# Sheets that contain zirconium screened for ionisation energy

Among 8 sheets that contain zirconium, one with an ionisation energy of 6.656 eV (tolerance 0.040 eV) is sought. Each candidate is calculated in turn at the LDA level in Quantum ESPRESSO 7.5. Geometry relaxation had been carried out with r2SCAN+D3(BJ) and was not repeated here.

Values of band gap for each candidate, from earlier calculations, are listed below.

```
candidate          form  band gap (eV)
ZrHfS4         2 layers            1.0
ZrS2           2 layers            1.0
ZrNCl      single layer            1.9
ZrMo2O8        2 layers            3.2
ZrBrN          3 layers            1.7
Zr2Se3S    single layer            0.5
ZrSe3          2 layers            0.3
ZrSn3Se8       2 layers            0.2
```

For sheets that contain zirconium, earlier results indicate that a larger band gap mostly goes with a higher ionisation energy. The next candidate is chosen on this basis.

First run: ZrMo2O8, with an ionisation energy of 9.092 eV.

Since the value is above the target, ZrS2 is chosen next for its smaller band gap of 1.0 eV. It yields 6.602 eV.

Below target. Next is ZrBrN, with a larger band gap (1.7 eV). Result: 6.628 eV.

The crystal therefore matches the target, and no further candidates are needed.